Among 13 crystals with the rock-salt structure, one with a minimum direct gap of 4.061 eV to within 0.200 eV was sought. Candidates were calculated one at a time with PBE0 in PySCF 2.15.1. All crystal structures were relaxed beforehand with PBE. Already available for all candidates is the mean atomic mass, as listed here.

```
candidate,mean atomic mass (u)
CsBr,106.41
AgBr,93.89
RbBr,82.69
AgI,117.39
CaS,36.07
CsCl,84.18
NaCl,29.22
RbF,52.23
KCl,37.27
CdS,72.23
GeTe,100.11
KBr,59.50
SrS,59.84
```

Among crystals with the rock-salt structure, a higher mean atomic mass has mostly gone with a smaller minimum direct gap in earlier results, and the choice of candidates follows this trend. The first candidate is CsBr, with a calculated minimum direct gap of 6.220 eV. As the value is above the target, AgI is chosen next for its higher mean atomic mass of 117.39 u, and it gives 3.867 eV. Because this result lies within the tolerance, this crystal is the one sought, identified after two runs.